**Biaxial strain in the (001) plane needed to reach a target volume per atom in GaCl2 (Pnna)**

Using PBEsol in the unnamed code, we determine at which biaxial strain in the (001) plane the volume per atom of GaCl2 (Pnna) comes to 26.730 Å³, within 0.100 Å³. For this question, results exist at -1.5, 0, +1.5 and +3 % only.

The first run, at -1.5 %, gives 25.979 Å³. The value so far is too low. Since stretching a crystal usually gives it more volume, the next setting to try is 0 %, which gives 26.504 Å³. The direction was right but the step too short. A run further on, at +1.5 %, gives 27.079 Å³. The search ends without a match. Settings 0 % and +1.5 % sit next to each other and their results enclose 26.730 Å³, yet both fall outside the tolerance. The best available choice is 0 %, giving 26.504 Å³, and a straight line between the two results would reach the target near +0.6 %.